## Ti2IrRuO8 (Cmm2): density controlled by strain along [010] under uniaxial stress

A series of SevenNet-0 calculations with SevenNet was used to identify the strain along [010] under uniaxial stress at which the density of Ti2IrRuO8 (Cmm2) comes to 6.562 g/cm³, within 0.005 g/cm³. Calculations are available only at the following settings: -3, -2, -1 and 0 %.

The first run, at 0 %, gives 6.528 g/cm³. Because stretching a crystal usually lowers its density, a value that is too low indicates on which side the target lies. The next run was therefore made at -1 % and yielded 6.559 g/cm³. This agrees with the target of 6.562 g/cm³ within the tolerance, and the search ends after two runs.